**Screening films that contain magnesium for a particular surface energy**

Among 8 films that contain magnesium, the search is for a crystal with a surface energy of 1.47 J/m², allowing 0.05 J/m². Each candidate's surface energy is computed in turn with MACE-MPA-0 in MACE 0.3.16.

The table below lists the candidates together with their mean nearest-neighbour distance, as obtained in earlier calculations.

| candidate | crystal structure | film | mean nearest-neighbour distance (Å) |
|---|---|---|---|
| MgNi4S6(0001) | R-3 | 16.0 Å | 2.28 |
| LiMgN(001) | Pnma | 10.0 Å | 2.03 |
| MgZn3O4(010) | Cm | 8.2 Å | 1.95 |
| MgPd(110) | CsCl type | 6.8 Å | 2.71 |
| MgO2(11-20) | R-3m | 4.8 Å | 1.66 |
| Mg3ZnO4(010) | C2/m | 4.5 Å | 2.06 |
| Mg2PCl(11-20) | P-6m2 | 13.4 Å | 2.54 |
| MgZn3Cd2S6(10-10) | P31m | 11.7 Å | 2.37 |

Previous results for films that contain magnesium reveal that the mean nearest-neighbour distance and the surface energy tend to move in opposite directions, those with a larger mean nearest-neighbour distance mostly having a lower surface energy. This helps to narrow the search.

For MgNi4S6(0001), the first crystal examined, the result is 0.90 J/m². The result falls short of the target, and the search turns to a smaller mean nearest-neighbour distance. The choice is MgZn3O4(010), at 1.95 Å, which yields 1.04 J/m². Since the value is too low, the next candidate should have a smaller mean nearest-neighbour distance. MgO2(11-20), with 1.66 Å, gives 1.47 J/m². The result identifies this crystal as the one sought, which concludes the search.